Sought: the strain along [110] under uniaxial stress that gives Ta2Al (P4_2/mnm) a uniaxial stress of 2.2 GPa, within 0.2 GPa. All runs were made with MACE-MPA-0 in MACE 0.3.16. No settings other than -1, -0.5, +0.5 and +1 % were considered in the calculations.

The value obtained in the first run, at +0.5 %, is 1.1 GPa.

The next run used +1 %, which gave 2.2 GPa. This setting was chosen on the side indicated by physics, since more stretching needs more tensile stress and the preceding value was too low.

The deviation from the target is within the tolerance. The search was therefore closed.